# Hf2Sn2TeS7 (Cm): volume per atom controlled by pressure

The question is which pressure gives Hf2Sn2TeS7 (Cm) a volume per atom of 22.28 Å³, allowing 0.20 Å³. It is settled by PBEsol calculations in VASP. Runs exist for 0, 2, 4 and 6 GPa only.

A first calculation at 4 GPa returns 21.87 Å³.

Given that pressure lowers the volume per atom, and that the present result is too low, the search continues with 2 GPa. The value there is 22.74 Å³. Between 2 GPa and 4 GPa, which are neighbours among the available settings, the result passes through 22.28 Å³, yet neither run lands within the tolerance. The search ends with 4 GPa as the closest, at 21.87 Å³. Interpolating linearly gives about 3.1 GPa.